The maximum zone-centre phonon frequency without LO shift is to be calculated with PBE+D3(BJ) in VASP 6.6.1, one crystal at a time, until one of 11 crystals of space group P3m1 is found with a value of 268 cm⁻¹, within 10 cm⁻¹. The mean nearest-neighbour distance of each candidate is known from earlier calculations and is listed in the table below.

```
candidate,mean nearest-neighbour distance (Å)
ZnCdSe2,2.5057
ZnHgPI,2.5455
Zn2PI,2.4069
GePbP2,2.4169
SiPbP2,2.3474
W2Te3Se,2.6647
SnPbP2,2.5643
Cd2AsBr,2.6396
HfTiSe3S,2.5626
Mo2SeS3,2.4213
Ga3InTe2Se2,2.5796
```

Among crystals of space group P3m1, a larger mean nearest-neighbour distance has mostly gone together with a lower maximum zone-centre phonon frequency without LO shift in earlier results. The search uses this as a guide. The first candidate is GePbP2, with a maximum zone-centre phonon frequency without LO shift of 405 cm⁻¹. Since the value is too high, the next crystal should have a larger mean nearest-neighbour distance. The choice is HfTiSe3S, at 2.5626 Å, and it yields 324 cm⁻¹. A linear estimate from the last two results places the target near a mean nearest-neighbour distance of 2.6633 Å. The closest remaining candidate is W2Te3Se, with 2.6647 Å, which yields 274 cm⁻¹. That is within the tolerance, so this is the crystal the search was meant to find.